# The volume per atom of crystals that contain germanium: a search for a wanted value

Here we search 11 crystals that contain germanium for a volume per atom of 15.155 Å³, allowing 0.300 Å³. The calculations use r2SCAN in the unnamed plane-wave code and treat one candidate at a time. For every candidate the mean atomic mass is known in advance, as listed below.

```
candidate	mean atomic mass (u)
Al4GeC2 (R3m)	29.2
Si2GeSnO8 (P1)	31.3
MoGe (P2_13)	84.3
Ni2PdPtSi3Ge (Pm)	72.0
Mn3Cd2Re3Ge4 (Cmmm)	103.2
SiGe4Sn3C8 (Fmm2)	48.2
SrAg2Ge2 (I4/mmm)	89.7
NbMoGe4 (P4/mmm)	79.9
HfTiSi3Ge (C2)	63.9
Cd2SiGeP4 (I-4)	56.2
TiTaGe2 (R-3m)	93.5
```

Earlier results for crystals that contain germanium show that those with a higher mean atomic mass mostly have a larger volume per atom. We use this to guide the choice of candidates. We begin with Cd2SiGeP4, which gives 21.841 Å³. The result is above the target. We therefore choose a candidate with a lower mean atomic mass, namely Al4GeC2 at 29.2 u, and obtain 14.341 Å³. The last two results give a linear estimate. The target should lie at a mean atomic mass of about 32.1 u. Among those left, Si2GeSnO8 is closest at 31.3 u. It yields 15.152 Å³. This crystal is the one we were looking for, so the search ends here.